## Which thickness of a film with (0001) faces gives TaMo4 (R-3m) the right density of states near the Fermi level

We want to find the thickness of a film with (0001) faces at which TaMo4 (R-3m) has a density of states near the Fermi level of 0.780 states/eV per atom, give or take 0.030 states/eV per atom. To get there, we run PBE in FLEUR. All structures had already been relaxed with PBEsol before these calculations. The runs are limited to 4.6, 9.1, 13.7 and 18.2 Å, with nothing in between.

We start at 4.6 Å and get 1.176 states/eV per atom. Here the first run already used the outermost setting and landed too high. With only one side left to try, we take 13.7 Å, and the result is 0.718 states/eV per atom. With the target between the runs at 4.6 Å and 13.7 Å, 9.1 Å is the natural next step. It gives 0.783 states/eV per atom. That's within the tolerance of the target, so we can stop here.